Biaxial strain in the (0001) plane required for a target mean nearest-neighbour distance in AlMo3C2 (P6_3/mmc)

The aim is to find the biaxial strain in the (0001) plane at which AlMo3C2 (P6_3/mmc) has a mean nearest-neighbour distance of 2.207 Å, to within 0.001 Å. Calculations were performed with PBEsol using the unnamed code. Results exist for the settings -2.4, -1.2, 0, +1.2 and +2.4 % only. Intermediate settings were not computed.

The run at 0 %, the first of the series, gives 2.215 Å. As stretching a crystal usually moves its atoms apart, and the value obtained so far was too high, the search continued with −1.2 %. The result was 2.211 Å. A linear estimate from the last two results places the target near −2.4 %. The closest setting, −2.4 %, gives 2.207 Å. This is within the tolerance, and the search ends here.